The transverse strain of SiGe (Cm) is to be brought to 0.308 %, within 0.050 %, by adjusting the strain along [010] under uniaxial stress. Each setting is calculated with Tersoff using LAMMPS. Calculations are available only at the following settings: -2.4, -1.2, +1.2 and +2.4 %.

The first run, at -2.4 %, gives 0.572 %. The next run uses +1.2 % and gives -0.260 %. This choice follows from the value so far being too high, since a crystal that is stretched in one direction usually shrinks across it. On a straight line through the two latest runs, the target falls at about -1.3 %. At -1.2 %, the nearest setting, the value is 0.274 %. That is close enough to 0.308 %, and no further runs are made. In total three runs were needed.